### Dependence of the mean nearest-neighbour distance of In4SiO8 (C2/m) on pressure

The pressure is varied until the calculated mean nearest-neighbour distance of In4SiO8 (C2/m) comes within 0.0006 Å of 1.9567 Å. All runs use r2SCAN in VASP 6.6.1. No settings other than 0, 1.5, 3 and 4.5 GPa are accessible to calculation.

The search begins at 0 GPa, where the result is 1.9652 Å. At this stage the result was too high. It is known that pressure usually brings the atoms closer together. Accordingly, the search moved to 1.5 GPa, where the calculated value was 1.9605 Å. A straight line through the last two runs reaches the target at about 2.7 GPa. The nearest available setting, 3 GPa, gives 1.9566 Å. As this is within the tolerance of the target value, no further runs were made. The search required three runs.

All calculations described above are summarized below in chronological order.

```
pressure (GPa)  mean nearest-neighbour distance (Å)
0                                            1.9652
1.5                                          1.9605
3                                            1.9566
```